The task is to identify which of 14 single layers has an ionisation energy of 7.78 eV within 0.10 eV. Candidates are calculated one after another with PBE0@PBE, using GPAW 26.7.0. Prior to these calculations, all structures had been relaxed with r2SCAN. The candidates are listed below together with their band gap, taken from earlier calculations.

```
candidate   band gap (eV)
WSe2                2.648
HfGeO3              4.777
BiBrO               4.050
Al3GaTe4            2.669
AlGaTe2             2.639
Cd2I2BrCl           4.213
ZrHf3Se5S3          2.168
Bi2Te3              2.092
Sb2Te3              1.657
BaIn2Te4            1.817
SbBrO               3.286
ZrNCl               3.818
ZrHf3Se8            2.093
CdMoTeO6            5.365
```

In earlier results for single layers, the band gap and the ionisation energy mostly increase together. This relation, limited to single layers, served as a guide in the search. The search is started with Bi2Te3, which gives 5.92 eV. As the value falls short of the target, a candidate with a larger band gap is chosen, namely BiBrO (4.050 eV), which yields 8.32 eV. Assuming a linear relation between the last two points, the target corresponds to a band gap of roughly 3.609 eV. Among the candidates left, ZrNCl is closest at 3.818 eV, and it yields 7.74 eV. This is within the tolerance of the target, 7.78 eV, and this crystal is therefore identified as the one sought. The search ended after three runs.